In this example, runs with PBEsol in GPAW are made at different settings of pressure until the lattice parameter a of AuBi3 (P4/mmm) lies within 0.003 Å of 3.092 Å. Only the settings 0, 1, 2, 3 and 4 GPa can be computed.

We begin at 0 GPa, which yields 3.153 Å. The value so far is too high. Since pressure usually shortens the lattice parameters, the next setting is 1 GPa, which gives 3.133 Å. From a linear estimate based on the last two runs, the target should be reached at roughly 3.0 GPa. The nearest available setting is 3 GPa, so the next run is made there. It gives 3.098 Å. The last step went in the right direction but not far enough. The next run is at 4 GPa, further on, and gives 3.083 Å. The search ends without a match. Between the neighbouring settings 3 GPa and 4 GPa the result passes the target of 3.092 Å, yet both results lie outside the tolerance. 3 GPa comes closest, at 3.098 Å. Linear interpolation puts the target at about 3.4 GPa.